Runs with PBE+D3(BJ) in VASP were carried out on PtTeSe (P3m1) to find the share of Te replaced by S that gives a density of states near the Fermi level of 0.210 states/eV per atom, within 0.010 states/eV per atom. Only the settings 0, 25, 50, 75 and 100 % are available for the runs.

A first run was made at 75 %, giving 0.234 states/eV per atom. A second run at 100 % was needed, because the value was too high and one run alone gives no direction. It yielded 0.183 states/eV per atom. No available setting meets the tolerance. The results for the neighbouring settings 75 % and 100 % enclose the target of 0.210 states/eV per atom, and the closer of the two is obtained with 75 %, at 0.234 states/eV per atom. Linear interpolation between them places the target at about 87 %.